Finding the biaxial strain in the (11-20) plane at which the density of Mg2In2O5 (P6_3/mmc) is 5.05 g/cm³, within 0.01 g/cm³, took several r2SCAN calculations in VASP 6.6.1, which I describe below. I should add that I can only run the calculations at -2, -1, 0, +1 and +2 % and at nothing in between.

I started at 0 % and got 5.10 g/cm³. The value so far was too high, and since stretching a crystal usually lowers its density, the next setting had to lie on the side that corrects this. I chose +1 %, which gave 5.05 g/cm³. Since this lies within the tolerance, the search was complete after two runs.